A search among films with (11-20) faces for a given surface energy

Calculations with r2SCAN in VASP are made one candidate at a time to find which of 11 films with (11-20) faces has a surface energy of 0.242 J/m², within 0.060 J/m².

For each candidate, the mean nearest-neighbour distance from previous calculations is given in the table below.

```
candidate          crystal structure    film  mean nearest-neighbour distance (Å)
ScInO3(11-20)                   P3m1  10.1 Å                                2.060
MgSiO3(11-20)                    R3c   7.3 Å                                1.722
MgGeN2(11-20)                    R3m   4.8 Å                                1.835
PdTeSe(11-20)                   P3m1   3.9 Å                                2.511
Ge3Sn2C(11-20)                  P3m1   7.9 Å                                2.277
ZnPbS2(11-20)                    R3m   7.8 Å                                2.400
NbS(11-20)                   WC type   9.8 Å                                2.500
Cd2HgTe2Se(11-20)               P3m1   4.5 Å                                2.683
CaCuP(11-20)                P6_3/mmc   4.0 Å                                2.403
Tl3AsSe3(11-20)                  R3m   4.9 Å                                2.659
TaN(11-20)                   WC type   7.3 Å                                2.144
```

Earlier results for films with (11-20) faces show that a larger mean nearest-neighbour distance mostly comes with a lower surface energy. This trend guides the choice of candidates.

1. The first candidate is PdTeSe(11-20), with a calculated surface energy of 0.389 J/m².
2. The value lies above the target, so Tl3AsSe3(11-20), whose mean nearest-neighbour distance is larger at 2.659 Å, is calculated next. It gives 0.227 J/m².

The search ends here, since this crystal meets the target within the tolerance.